A search was made among 11 crystals that contain potassium for a maximum zone-centre phonon frequency without LO shift of 676.7 cm⁻¹, within 30.0 cm⁻¹, with each candidate calculated in turn using MACE-MPA-0 in MACE. Earlier calculations had already provided the bulk modulus for each candidate, as shown below.

```
candidate             bulk modulus (GPa)
CsKSnCl6 (F-43m)                    7.49
K5Sr2As3 (I4/mmm)                  18.12
KMg9Co2 (P6/mmm)                   24.31
KInP2O7 (C2)                       26.13
KFe2S6 (Fd-3m)                     48.65
KSn2BiO6 (C2/m)                    76.40
K2NbRuO6 (Fm-3m)                  156.79
KBiO2 (R-3m)                       66.89
KLi2CuO2 (I4mm)                    46.01
K2TaBiO6 (Fm-3m)                  120.83
K2La2Si3O10 (I4/mmm)              119.40
```

Earlier work on crystals that contain potassium had shown a general tendency for a higher bulk modulus to accompany a higher maximum zone-centre phonon frequency without LO shift, and the search followed this tendency.

The first calculation, for KFe2S6, yielded 358.5 cm⁻¹.

As the value fell short of the target, the next candidate was K2La2Si3O10, whose bulk modulus was higher at 119.40 GPa. The result was 990.8 cm⁻¹.

By a linear estimate from the two latest results, the target corresponds to a bulk modulus of about 84.25 GPa. The closest remaining candidate, KSn2BiO6 at 76.40 GPa, yielded 694.1 cm⁻¹.

With this result the search was complete, as the crystal met the target.